Target: a band gap of 1.38 eV for Bi2Te2S (single layer), within 0.01 eV. Calculations with HSE06 in VASP search over strain along a shortest lattice vector under uniaxial stress. Structural relaxation used a different method, PBE. Only the settings 0, +1.2, +2.4 and +3.6 % are available for runs.

The search starts at 0 % and gets 1.48 eV. The first run used the extreme setting and gave a value that is too high, so only settings on one side remain. The next is +2.4 %, which gives 1.36 eV. The target lies between the results at 0 % and +2.4 %, so +1.2 % is next. It gives 1.43 eV. Neither +1.2 % nor +2.4 % gives a result within tolerance of the target, 1.38 eV, although the target lies between their results. The nearer one is +2.4 % (1.36 eV). By a straight line between the two, the target would be reached at about +2.1 %.